Which of 12 crystals of space group P-4m2 has a mean nearest-neighbour distance of 2.09 Å, within 0.02 Å? We calculate the mean nearest-neighbour distance for one candidate at a time with LDA in VASP.

For every candidate we already know the mean atomic mass, given in the following table.

```
candidate,mean atomic mass (u)
SiGe2Sn,73.0
AlInP2,50.9
ScTaO4,48.3
Ga2SbP,73.0
Al2AsP,40.0
Zr2Al3Sn3,77.4
B2SbP,43.6
ZnSnO2,54.0
Al2SbP,51.7
In2SbP,95.6
TaAlO4,45.3
ZrHf2WO8,63.3
```

Previous results for crystals of space group P-4m2 point to a simple trend, in which those with a higher mean atomic mass mostly also have a larger mean nearest-neighbour distance. The choice of candidates follows this trend.

For the first candidate, In2SbP, the calculation gives 2.62 Å. Too high, so we move to a lower mean atomic mass and try ZrHf2WO8 (63.3 u). Its result is 2.08 Å. This is the crystal we were looking for, and the search ends here.